To find which of 11 crystals of four elements reaches a band gap of 1.214 eV (within 0.060 eV), candidates were run one by one with PBE+D3 in SIESTA. The crystal structures had been relaxed with r2SCAN before these calculations. The mean atomic mass of every candidate is already known and is listed below.

| candidate | mean atomic mass (u) |
|---|---|
| GaIn3AsP3 (Cm) | 73 |
| ZnHgTeS (P3m1) | 106 |
| Al3GaAsP3 (Cm) | 40 |
| Cs2InAgCl6 (Fm-3m) | 70 |
| AlGa2In3Sb6 (Cm) | 103 |
| HgPbTeS (P3m1) | 142 |
| Zn5HgSe2S4 (Cm) | 68 |
| Cs2InAgF6 (Fm-3m) | 60 |
| AlGa2In3N6 (Cm) | 50 |
| CdHgSeS (R3m) | 106 |
| Cs2InAgI6 (Fm-3m) | 125 |

Earlier results for crystals of four elements show that those with a higher mean atomic mass mostly have a smaller band gap. This guides the choice of candidates.

The first candidate is Cs2InAgCl6, and its band gap comes out as 1.115 eV.

Too low. Moving to a lower mean atomic mass, the next candidate is Cs2InAgF6 (60 u), which gives 2.172 eV.

On a linear estimate, the target corresponds to a mean atomic mass of about 69 u. Running Zn5HgSe2S4, the closest remaining candidate at 68 u, gives 1.127 eV.

After three runs, the search ends without a candidate. The guiding rule and the data collected place the required mean atomic mass between 60 u and 68 u, and no remaining untried candidate lies there. Closest result: Zn5HgSe2S4, with 1.127 eV.